This entry searches for the share of Ti replaced by Hf at which the mean nearest-neighbour distance of ZrTi3O8 (C2/m) is 2.096 Å, allowing 0.006 Å. optB88-vdW calculations in SIESTA 5.4.2 supply the values. The setup allows runs at 0, 33.3, 66.7 and 100 %, with no settings in between or beyond these.

The run at 66.7 % comes out at 2.028 Å. That is too low. With one run it is not yet clear which way to go, so a second run is made at 0 %. It gives 1.977 Å. This made things worse, so I switch to the other side and run at 100 %, which gives 2.097 Å. That is close enough to the target of 2.096 Å, and the search stops after three runs.

For reference, here are all of these runs in the order they were carried out.

| share replaced (%) | mean nearest-neighbour distance (Å) |
|---|---|
| 66.7 | 2.028 |
| 0 | 1.977 |
| 100 | 2.097 |